Finding a target elastic constant C33 among crystals that contain oxygen

This section looks for an elastic constant C33 of 110 GPa, within 10 GPa, among 13 crystals that contain oxygen. We compute the elastic constant C33 of each candidate separately, with rigid-ion Morse in LAMMPS. The table below gives the volume per atom of every candidate. These values come from earlier calculations.

```
candidate  structure  volume per atom (Å³)
SiO2          P3_221                 12.68
MgZnGe2O6         R3                  9.83
Mg2Zn3O5       I-4m2                 11.84
CaZn5O6        P-4m2                 12.58
TiSiO4         I-4m2                 10.17
Mg3Zn4O7         R3m                 11.85
MgGeO3           R-3                  9.93
Zr2TiSiO8      I-4m2                 11.64
ScAlO3           R-3                 10.03
CoSnO3           R3c                 11.24
Mg2Zn5O7         R3m                 11.78
CaZnFe4O8        R3m                 10.90
BaSrZr2O6      I-42m                 14.52
```

Among crystals that contain oxygen, earlier results link a larger volume per atom to a lower elastic constant C33 in most cases. This guides the search. First comes MgGeO3. Its result is 304 GPa. Since the result is too high, SiO2 comes next. Its volume per atom of 12.68 Å³ is larger. The calculation gives 106 GPa. This crystal meets the target of 110 GPa. No more candidates need testing.